Here the task is to find, among 10 crystals that contain oxygen, a crystal whose refractive index is 1.644, with a tolerance of 0.030. Each candidate is calculated separately with PBEsol, running the unnamed code. For each candidate the minimum direct gap is already available from earlier calculations. I list them here.

| candidate | minimum direct gap (eV) |
|---|---|
| HgO (P3_221) | 1.559 |
| SnSiO4 (F-43m) | 2.966 |
| K2TaNbO6 (Cm) | 2.293 |
| K2TaNbO6 (Fm-3m) | 1.797 |
| LiNbO3 (R3c) | 3.535 |
| K2BiSbO4 (C2) | 1.651 |
| TiO2 (I4_1/amd) | 2.442 |
| Lu3NbO7 (Cmcm) | 2.771 |
| LuScB2O6 (R-3) | 4.488 |
| GeO2 (rutile) | 1.566 |

For crystals that contain oxygen, I know from earlier results that the refractive index mostly falls as the minimum direct gap rises. Where I need a lower refractive index, I pick a candidate whose minimum direct gap is larger.

The first candidate is SnSiO4. It gives 1.502.

The result is too low. The next candidate should have a smaller minimum direct gap, so I take TiO2, with 2.442 eV, and obtain 2.581.

A linear estimate from the last two runs gives a minimum direct gap of about 2.897 eV. The closest candidate still available is Lu3NbO7, at 2.771 eV, and it comes out at 2.276.

After three runs, I have to stop the search here. From the results so far and the rule that guided it, the crystal I want should have a minimum direct gap between 2.771 eV and 2.966 eV, but none of the candidates I have not yet tried falls in that range. The closest I came was SnSiO4, with 1.502.